Which pressure puts the volume per atom of ZnSe (wurtzite) at 22.486 Å³, within 0.040 Å³? Calculations with Stillinger-Weber in LAMMPS settle it. Runs are only available at 0, 0.5, 1 and 2 GPa.

Starting at 0.5 GPa: 22.593 Å³. Pressure lowers the volume per atom. With the current value too high, that points to 2 GPa, and the run there gives 22.086 Å³.

Drawing a straight line through the last two results gives about 0.82 GPa. At 1 GPa, the closest setting, the result is 22.417 Å³. No setting reaches 22.486 Å³ within the tolerance. 0.5 GPa and 1 GPa are neighbours and bracket it, but both miss. The closest is 1 GPa with 22.417 Å³, and a straight line between the two results crosses 22.486 Å³ at about 0.80 GPa.